Search among 13 crystals with the rock-salt structure for a minimum direct gap of 2.284 eV (tolerance 0.100 eV). Each candidate run separately, PBE+SOC in Elk. Input structures: relaxed with r2SCAN. Mean atomic mass is available for every candidate:

```
candidate  mean atomic mass (u)
CaS                        36.1
NaCl                       29.2
RbCl                       60.5
MgO                        20.2
SrS                        59.8
SrO                        51.8
CaO                        28.0
BaS                        84.7
RbBr                       82.7
PbS                       119.6
BaO                        76.7
InCl                       75.1
KCl                        37.3
```

Previous results for crystals with the rock-salt structure: higher mean atomic mass, mostly smaller minimum direct gap. Used to order the candidates.

Start with PbS: 0.221 eV. Below target, so lower mean atomic mass next: RbBr, mean atomic mass 82.7 u, gives 4.128 eV. Above target. The next candidate, BaS, has a higher mean atomic mass of 84.7 u and returns 2.259 eV. This crystal fits. No further candidates checked.